This search determines the share of Cu replaced by Au that brings the lattice parameter b of Cu5AgSn2 (Amm2) to 5.7493 Å (tolerance 0.0060 Å). Each run is a PBEsol calculation in the unnamed code. Runs are available only at 0, 5, 10 and 20 %.

The search starts at 20 %, where the value is 5.7709 Å. A run at one limit of the range gave a value that is too high. The search can only move inward from there. Next comes 5 %, with a result of 5.6562 Å.

With the target bracketed by 5 % and 20 %, the setting 10 % between them comes next. It yields 5.7523 Å. The result matches the target of 5.7493 Å within the tolerance, so the search stops after three runs.